**Finding a crystal with a target bulk modulus among crystals that contain phosphorus**

Our target is a bulk modulus of 60 GPa, with a tolerance of 1 GPa, somewhere among 11 crystals that contain phosphorus. We calculate the candidates one by one with GFN1-xTB in tblite. We start from the volume per atom of the candidates, taken from earlier calculations and collected in the table below.

| candidate | volume per atom (Å³) |
|---|---|
| In2AsP (P3m1) | 27.24 |
| AlGaInP3 (Pm) | 23.09 |
| BP (wurtzite) | 11.98 |
| AlGa2As2P (Pm) | 22.78 |
| Al5GaAs5P (Cm) | 21.92 |
| Al2AsP (Cm) | 21.46 |
| Al5As4P (Imm2) | 21.58 |
| Al4AsP3 (I-42m) | 21.43 |
| In4P3N (R3m) | 24.36 |
| Al2Ga2InAs4P (Cm) | 23.00 |
| Al5InAs2P4 (P1) | 22.19 |

The search is guided by a trend seen in earlier results for crystals that contain phosphorus. Those with a larger volume per atom mostly have a lower bulk modulus.

The first candidate is AlGaInP3, and its bulk modulus comes out as 71 GPa.

The result is above the target. We move to a crystal with a larger volume per atom, In4P3N at 24.36 Å³, and obtain 65 GPa.

Fitting a straight line to the last two results places the target at a volume per atom of about 25.42 Å³. In2AsP, at 27.24 Å³, is the closest of those left, and its result is 61 GPa.

This crystal therefore meets the target of 60 GPa, and the search is complete after three runs.